The question is at which biaxial strain in the (0001) plane the density of WSiC2 (P3m1) reaches 8.77 g/cm³, within 0.02 g/cm³. Calculations with SevenNet-l3i5 in SevenNet answer it. Each run must use one of the settings -3.6, -2.4, -1.2 and 0 %.

Starting at 0 % gives a value of 8.52 g/cm³.

The result up to now is too low. The relevant fact is that stretching a crystal usually lowers its density. This points toward −1.2 %. At −1.2 % the value is 8.63 g/cm³.

Drawing a straight line through the last two results gives about −2.7 %. The closest setting available is −2.4 %. It yields 8.72 g/cm³.

By a linear estimate, the target lies near −3.1 %. The next run uses −3.6 %, which is nearest. It gives 8.80 g/cm³.

The results for −3.6 % and −2.4 % straddle 8.77 g/cm³. The two settings are neighbours, so no setting lies between them. Neither result is close enough. The closest setting is −3.6 %, with a value of 8.80 g/cm³. The target would be reached at about −3.1 % on a straight line.

The runs are summarized below. The rows follow the sequence of calculations.

```
strain (%)  density (g/cm³)
0                      8.52
−1.2                   8.63
−2.4                   8.72
−3.6                   8.80
```